This workflow looks for the share of Ga replaced by In that brings the density of AlGa4AsP4 (Cm) to 4.465 g/cm³, allowing a deviation of 0.030 g/cm³, and answers the question with r2SCAN calculations in VASP. No runs can be made between the listed settings, which are 0, 25, 50, 75 and 100 %.

Starting at 50 %, the workflow obtains 4.338 g/cm³. This is too low, and a single run does not show which way the setting should move, so a second run follows at 0 %. It gives 4.039 g/cm³. From the last two points, a linear estimate places the target at roughly 71 %. The run at 75 %, the closest setting on offer, returns 4.448 g/cm³. This result lies within the tolerance around the target of 4.465 g/cm³, so the search stops here after three runs.